Calculations with PBE, performed in Quantum ESPRESSO, are used to locate the biaxial strain in the (001) plane at which BaTiO3 (P4mm) has a refractive index of 2.38, within 0.01. Within this study, a crystal can be computed at -3.6, -2.4, -1.2 and 0 % only.

At 0 %, the starting point, the calculation returns 2.41. With the extreme setting of the first run giving too high a result, every remaining candidate lay on a single side of it. Of these, −1.2 % was tried next, and the calculation returned 2.38. With this result inside the tolerance, the search is complete after two runs.